The question here is which share of F replaced by Cl gives CsPbF3 (Amm2) a mean nearest-neighbour distance of 2.8938 Å, within 0.0080 Å. It is answered by a series of PBE calculations in VASP. Calculations are available only at the settings 0, 66.7, 83.3 and 100 %.

Starting at 66.7 %, the calculation produces 2.8733 Å.
The first result falls short of the target. To learn which way the value changes, a second run is made at 0 %, and it yields 2.6039 Å.
The value moved away from the target. The search therefore turns to the other side, and a run at 100 % gives 3.0365 Å.
Because one of the runs at 66.7 % and 100 % is above the target and the other below it, the search continues at 83.3 %, between them, where the result is 2.8930 Å.
That result is within the tolerance, and the search is complete after four runs.
Interpolation between the runs suggests that 2.8938 Å is reached precisely at about 83.4 %.